The aim is to find which of 10 films that contain tin has an ionisation energy of 6.6 eV, to within 0.1 eV. The ionisation energy is calculated with r2SCAN in VASP, one candidate at a time. Previous calculations give the mean nearest-neighbour distance for each of the candidates. These values are set out in the table that follows.

```
candidate           crystal structure    film  mean nearest-neighbour distance (Å)
Mg2Sn(111)               antifluorite  15.6 Å                                 2.89
GeSnSeS(11-20)                    R3m   6.0 Å                                 2.45
Cs2SnCl6(111)                   Fm-3m  11.9 Å                                 2.72
SnPb4TeS4(11-20)                  R3m   8.5 Å                                 2.75
Ge3Sn2Te4Se(11-20)                R3m   4.3 Å                                 2.75
GeSnO4(100)                     I-4m2   5.8 Å                                 1.88
Sn2SbBr(11-20)                  P-6m2   4.3 Å                                 2.91
PbSnS2(010)                      Amm2   8.2 Å                                 2.62
Sn3TeSeS(11-20)                  P3m1   8.5 Å                                 2.73
BaAg2SnS4(010)                   I222  10.7 Å                                 2.52
```

Among films that contain tin, a larger mean nearest-neighbour distance has mostly gone with a lower ionisation energy in earlier results, and the choice of candidates is guided by this.

For Sn2SbBr(11-20), the first candidate, the ionisation energy comes out at 4.7 eV.

This is too low, so the next candidate has a smaller mean nearest-neighbour distance: GeSnSeS(11-20), with 2.45 Å. It gives 5.1 eV.

The result is below the target, which points to a crystal with a smaller mean nearest-neighbour distance. GeSnO4(100), whose mean nearest-neighbour distance is 1.88 Å, gives 6.6 eV.

This crystal matches the target within the tolerance and is the one sought.